Aim: find which of 9 crystals of space group Pmm2 has a maximum atomic spin moment of 1.46 μB, within 0.04 μB. The maximum atomic spin moment is calculated with PBE in CP2K, one candidate at a time. Earlier calculations give the mean nearest-neighbour distance of each candidate. The table lists them.

| candidate | mean nearest-neighbour distance (Å) |
|---|---|
| ZrRuPb2O6 | 2.11 |
| KTiSO | 2.24 |
| ZrHf2VO8 | 2.03 |
| TiCo3Ni3W | 2.52 |
| CoPtSiGe | 2.40 |
| CoIrSiGe | 2.41 |
| KTiSeO | 2.28 |
| Ti3Al3Ru2 | 2.63 |
| TaFePb2O6 | 2.05 |

Guide for the search: in earlier results for crystals of space group Pmm2, the maximum atomic spin moment is mostly smaller where the mean nearest-neighbour distance is larger. First candidate: CoPtSiGe. Its maximum atomic spin moment comes out at 0.57 μB. The last result is too low, so the search moves to a smaller mean nearest-neighbour distance. KTiSO (2.24 Å) gives 1.11 μB. A straight line through the last two results puts the target at a mean nearest-neighbour distance of about 2.14 Å. Closest among those left is ZrRuPb2O6 (2.11 Å), which gives 1.44 μB. It meets the target of 1.46 μB within the tolerance. The search stops after three runs.